# Required pressure for a given volume per atom of CdF2 (fluorite)

The question is at which pressure the volume per atom of CdF2 (fluorite) reaches 12.223 Å³, within 0.060 Å³. I answer it with PET-OMAD-S calculations in UPET 0.3.1. The settings open to me are 0, 4, 8 and 12 GPa. Nothing in between can be run.

At 0 GPa the result is 13.052 Å³. Status: the value is too high. From physics, pressure lowers the volume per atom. I therefore ran 4 GPa next, which returned 12.604 Å³. A linear estimate from the last two points puts the target near 7.4 GPa. I ran the closest setting, 8 GPa, and got 12.249 Å³. This is close enough to the target of 12.223 Å³, and the search ends after three runs.

For reference, I have collected all runs in the table that follows, in the order in which they were made.

```
pressure (GPa)  volume per atom (Å³)
0                             13.052
4                             12.604
8                             12.249
```